At which pressure does the mean nearest-neighbour distance of ScP2S4I (P4/mmm) come to 2.3267 Å, within 0.0040 Å? We answer this with PBEsol calculations in VASP. The workflow supports runs at 0, 1.5, 3, 4.5 and 6 GPa and at no other settings.

Our first run is at 0 GPa and gives 2.4049 Å. With the value too high at this point, the physics helps: pressure usually brings the atoms closer together. Following that, the next setting is 1.5 GPa, which gave 2.3850 Å.

A linear estimate based on the last two runs gives about 5.9 GPa. The closest available choice is 6 GPa, which yields 2.3292 Å. That is within the tolerance, so the search stops here.